Our goal is a crystal with an ionisation energy of 6.29 eV, allowing 0.10 eV either way. There are 12 films that contain sodium to choose from, and each calculation, done with PBE0@PBE in GPAW 26.7.0, covers one of them. A relaxation with PBEsol provided the crystal structures for these calculations. We start from the band gap of the candidates, which earlier calculations provide:

| candidate | crystal structure | film | band gap (eV) |
|---|---|---|---|
| NaInTe2(101) | I4/mcm | 10.8 Å | 2.2 |
| NaSbTe2(11-20) | R-3m | 8.7 Å | 2.0 |
| NaS(10-10) | P-62m | 17.6 Å | 2.2 |
| NaPF6(001) | Fm-3m | 11.7 Å | 10.3 |
| Na3PS4(001) | I-43m | 17.3 Å | 4.2 |
| NaTaO3(11-20) | R3c | 11.0 Å | 5.5 |
| Na2CdSnSe4(010) | C2/m | 6.0 Å | 2.3 |
| CsK3Na2Br6(11-20) | – | 7 Å, Na at the surface | 5.7 |
| NaBiTe2(11-20) | R3m | 10.5 Å | 2.1 |
| NaSrAs(10-10) | P-62m | 6.7 Å | 1.5 |
| NaC(110) | I4_1/acd | 11.8 Å | 5.2 |
| Na3SbSe4(001) | I-43m | 18.5 Å | 2.7 |

This trend holds for films that contain sodium in earlier results: a larger band gap mostly comes with a higher ionisation energy. It helps us decide which candidate to try.

As a first try we take NaSrAs(10-10). The calculated ionisation energy is 3.68 eV. Since the result is too low, NaC(110) comes next. Its band gap of 5.2 eV is larger. The calculation gives 6.26 eV. The result is close enough, so the search can stop here with this crystal.